### The bulk modulus across elemental crystals and the search for a match

Using SCAN in VASP, we went through 13 elemental crystals one candidate at a time, looking for one with a bulk modulus of 106 GPa, within 10 GPa. The following table collects the volume per atom for each candidate, as obtained in earlier calculations.

```
candidate  structure  volume per atom (Å³)
Sb             Pm-3m                 29.19
Sn           diamond                 35.24
Ni               fcc                 10.33
V                bcc                 13.16
Fe               fcc                  9.84
Bi             Pm-3m                 33.78
Ag               bcc                 17.11
Ag               fcc                 16.94
Cu               fcc                 11.27
Pd               fcc                 14.76
Pt               fcc                 14.79
Ta               bcc                 17.51
Si          P6_3/mmc                 19.99
```

For elemental crystals, earlier results indicate that the bulk modulus is mostly lower where the volume per atom is larger. We rely on this when choosing candidates.

1. The search starts with V, which gives 201 GPa.
2. Since the value is too high, the next candidate should have a larger volume per atom. We chose Ta, with 17.51 Å³, and found 212 GPa.
3. Against expectation, the value for Ta moved away from the target, so the volume per atom is only part of the picture. We continue nonetheless. Being above the target, this calls for a candidate with a larger volume per atom. Sb, at 29.19 Å³, gives 62 GPa.
4. This is too low, so we turn to a crystal with a smaller volume per atom: Si, whose volume per atom is 19.99 Å³. It gives 100 GPa.

That result lies within the tolerance, which makes this crystal the one sought. The search took four runs in total.